This section searches 15 crystals of space group P4/mmm for a phonon-limited resistivity at 300 K of 15.57 μΩ cm within 0.40 μΩ cm, calculating one candidate after another with PBEsol in the unnamed code.

Values of Drude plasma energy for the candidates, from earlier calculations:

```
candidate  Drude plasma energy (eV)
Ta2VMo3                       7.748
NbWSi4                        3.742
Zr2Hf2O                       4.863
AlGaRu2                       7.338
Al3Rh2Ru                      4.880
NbCo2Ru                       5.410
In4AgAu                       7.460
CaCuO2                        4.354
AgAu                          8.366
NiW                           6.493
NbAl2Ru3                      4.888
HfTiB2                        6.917
Al2Ir                         6.693
AlRh2Mo                       5.204
ZrHfC2                        3.250
```

For crystals of space group P4/mmm, earlier results indicate that the phonon-limited resistivity at 300 K is mostly lower where the Drude plasma energy is higher. The search uses this as a guide.

1. Run 1: AlGaRu2, 8.42 μΩ cm.
2. Too low. Next: NbAl2Ru3, with a lower Drude plasma energy (4.888 eV). Result: 9.89 μΩ cm.
3. The result falls short of the target. The next candidate has a lower Drude plasma energy: NbWSi4 (3.742 eV), giving 15.79 μΩ cm.

This crystal is the one sought, and the search ends after three runs.